**Ti (hcp): finding the thickness of a film with (10-11) faces that gives a chosen mean nearest-neighbour distance**

For Ti (hcp), the aim is a mean nearest-neighbour distance of 2.774 Å within 0.002 Å. The thickness of a film with (10-11) faces is varied, and each setting is calculated with PBEsol in the unnamed code. The calculations are restricted to the following settings: 6.6, 11, 15.4 and 19.8 Å.

Starting at 15.4 Å, we obtain 2.797 Å.

That result is too high. To see which direction lowers it, a second run is made at 19.8 Å, giving 2.805 Å.

The direction was wrong. Turning to the other side, a run at 6.6 Å gives 2.774 Å.

The result is close enough to the target of 2.774 Å, and the search stops after three runs.

The table below lists all runs described above, in the order in which they were made.

| thickness (Å) | mean nearest-neighbour distance (Å) |
|---|---|
| 15.4 | 2.797 |
| 19.8 | 2.805 |
| 6.6 | 2.774 |